The question is at which strain along [0001] under uniaxial stress the density of states near the Fermi level of Ti4AlCoN2 (P-6m2) reaches 0.768 states/eV per atom, within 0.004 states/eV per atom. I answered it with WC calculations in Quantum ESPRESSO. I took the crystal structures from an earlier relaxation with r2SCAN and did not relax them again. I can only run the calculations at -3, -1.5, 0, +1.5 and +3 %, so the answer has to come from one of those settings.

At −3 % the first calculation gives 0.688 states/eV per atom. A run at one limit of the range gave a value that is too low. The search can only move inward from there. Next comes −1.5 %, with a result of 0.717 states/eV per atom.

Linearly, the last two runs point to about +1.1 %. I used +1.5 %, the nearest available setting, which comes out at 0.759 states/eV per atom. Right direction, not far enough. Going on to +3 % gives 0.768 states/eV per atom. That is within the tolerance, so I stopped there.